### Matching a desired longitudinal speed of sound within crystals that contain mercury

The question is which of 15 crystals that contain mercury has a longitudinal speed of sound of 3.819 km/s, within 0.050 km/s. Candidates were calculated one after another with PET-OMat-S using UPET. The mean atomic mass of each candidate is already known and is listed below.

```
candidate           mean atomic mass (u)
NiHg2 (P4/mmm)                       153
Mg2Hg2SeS3 (P3m1)                     78
HgPSe2 (R-3m)                         97
Cd2Hg3Te4Se (Cm)                     142
HgPd (P4/mmm)                        154
ZnCd9Hg2S12 (Cm)                      78
Mg2HgTe3 (I-4m2)                     105
Hg4Te3Se (P-43m)                     158
Cd4Hg2Se5S (P3m1)                    106
Mg2Hg2TeSe3 (R3m)                    102
Hg3TeSeS (Imm2)                      140
VAl4HgSe8 (F-43m)                     71
CdHg4S5 (I-4m2)                      108
BaHg (CsCl type)                     169
Cd4Hg2Se3S3 (P3m1)                    99
```

Earlier results for crystals that contain mercury show that those with a higher mean atomic mass mostly have a lower longitudinal speed of sound. This relation was used to guide the choice of candidates.

1. A value of 2.811 km/s was obtained for the first candidate, Cd2Hg3Te4Se.
2. This result is too low, so a candidate with a lower mean atomic mass was taken next: Mg2Hg2SeS3, with a mean atomic mass of 78 u. It gave 3.794 km/s.

This crystal is thus the one that was looked for, and no further candidates were calculated.